## Finding the biaxial strain in the (001) plane that gives AlAs (zinc blende) a chosen band gap

The task is to find the biaxial strain in the (001) plane at which AlAs (zinc blende) has a band gap of 1.36 eV, within 0.01 eV, using WC in PySCF. The structures were relaxed beforehand with PBE. Calculations are available only at -3, -2, -1 and 0 %.

The first run, at 0 %, gives 1.53 eV. At the first setting, which lies at one end of those available, the value is too high. It follows that the next candidate is -2 %. This run gives 1.36 eV. The search therefore ends, since the result is within the tolerance.